Consider 11 crystals of space group C2/m. Using PET-MAD-S 1.6 in UPET, we calculate the Young's modulus candidate by candidate until one reaches 395.20 GPa within 10.00 GPa. We start from what earlier calculations have already established, namely the formation energy of each candidate, given in the table that follows.

| candidate | formation energy (eV/atom) |
|---|---|
| Pb3SeS2 | -0.6964 |
| Sc5AlN6 | -2.0526 |
| Hf3Ti2NbC6 | -1.0343 |
| Sc2Al3InN6 | -1.2566 |
| ZrMoN2 | -1.1049 |
| TaMoAs3 | -0.3980 |
| GeSnBi2Sb2Te8 | -0.0181 |
| Pb6TeSe2S3 | -0.6535 |
| Zr5C2N3 | -1.6701 |
| HfW2SnTe8 | -0.1989 |
| Al2CuRh | -0.4764 |

For crystals of space group C2/m, earlier results indicate that formation energy and Young's modulus mostly run against each other. A higher formation energy tends to mean a smaller value of Young's modulus, and we let this steer the search.

For Pb3SeS2, our first candidate, the result is 66.10 GPa. This is too low, so we turn to a crystal with a lower formation energy: Sc5AlN6, whose formation energy is -2.0526 eV/atom. It gives 394.99 GPa. With this result the search ends, since the crystal matches the target of 395.20 GPa.